We want to find the strain along a shortest lattice vector under uniaxial stress at which PtSnSeS3 (single layer) has a minimum direct gap of 1.33 eV, give or take 0.01 eV. To find it, we run PBEsol in FLEUR MaX-R8.1. The structures weren't relaxed again. They had been relaxed with PBE before. We can only run the calculation at a fixed set of settings, namely 0, +1.5, +3 and +6 %.

The first run, at 0 %, gives 1.56 eV. So the opening run was at the edge of the range, and it gave too high a value. There is no room to go further out, which means every remaining candidate is on one side. We take +1.5 % next and get 1.53 eV. We moved in the right direction but fell short, so the next run is further on, at +3 %, giving 1.48 eV. A straight line through the last two results hits the target at roughly +7.5 %. The nearest setting to that is +6 %, which gives 1.33 eV. That is within the tolerance, so the search ends here, after four runs.

Putting it all together, this table shows each run in the sequence we did them.

\begin{tabular}{lr}
\hline
strain (\%) & minimum direct gap (eV) \\
\hline
0 & 1.56 \\
1.5 & 1.53 \\
3 & 1.48 \\
6 & 1.33 \\
\hline
\end{tabular}